# Tuning the mean nearest-neighbour distance of Si2N2O (Cmc2_1) through the biaxial strain in the (001) plane

The question here is at which biaxial strain in the (001) plane the mean nearest-neighbour distance of Si2N2O (Cmc2_1) reaches 1.694 Å, within 0.001 Å, and we answer it with MACE-MPA-0 calculations in MACE. What we have to work with is a fixed set of settings, namely 0, +1, +2 and +3 %.

The first run is at 0 %, and it comes out at 1.677 Å. The value so far is too low, and since stretching a crystal usually moves its atoms apart, the next setting to try is +2 %, which gives 1.688 Å. Drawing a straight line through the last two points puts the target near +3.1 %, so we go to +3 %, the closest available setting, and get 1.694 Å. That result is within the tolerance, and the search ends.